The aim is to find the strain along [001] under uniaxial stress at which the volume per atom of HfSnO4 (P2_1/c) reaches 12.403 Å³, within 0.005 Å³. This is determined with PBEsol calculations in VASP. Runs are available at 0, +1, +2 and +3 % and at no intermediate or further settings.

The first run, at 0 %, gives 12.306 Å³. So far the result is too low. From physics, stretching a crystal usually gives it more volume. Accordingly, +2 % was run next, and it gave 12.374 Å³. A linear estimate from the last two results gives about +2.9 %. The closest setting that can be used is +3 %, and it gives 12.406 Å³. This meets the target: at +3 %, the value is 12.406 Å³.

All runs described above are summarised in the following table in chronological order.

```json
[
  {"strain (%)": 0, "volume per atom (Å³)": 12.306},
  {"strain (%)": 2, "volume per atom (Å³)": 12.374},
  {"strain (%)": 3, "volume per atom (Å³)": 12.406}
]
```